# Choosing among crystals of space group P-3m1 by their maximum zone-centre phonon frequencies without LO shift

Which of 11 crystals of space group P-3m1 has a maximum zone-centre phonon frequency without LO shift of 785 cm⁻¹, within 20 cm⁻¹? The maximum zone-centre phonon frequency without LO shift is calculated with PBE in VASP, one candidate at a time. The table below lists the mean nearest-neighbour distance of every candidate, taken from earlier calculations.

| candidate | mean nearest-neighbour distance (Å) |
|---|---|
| NiPd | 2.535 |
| Sn3Se2S | 2.981 |
| Rb2GeF6 | 2.103 |
| Ba3MgNb2O9 | 2.181 |
| CsKI2 | 3.707 |
| Sn3SeS2 | 2.947 |
| Y2O3 | 2.280 |
| Sc2O3 | 2.116 |
| Cd2SnSe3 | 2.906 |
| YScAl2O6 | 1.937 |
| La2O3 | 2.443 |

The choice is guided by earlier results for crystals of space group P-3m1, in which a larger mean nearest-neighbour distance mostly comes with a lower maximum zone-centre phonon frequency without LO shift.

1. The search starts with Y2O3, which gives 485 cm⁻¹.
2. Since the value is too low, we choose YScAl2O6, whose mean nearest-neighbour distance is smaller, at 1.937 Å. Its result is 792 cm⁻¹.

This crystal meets the target of 785 cm⁻¹ within the tolerance, so it is the one we wanted.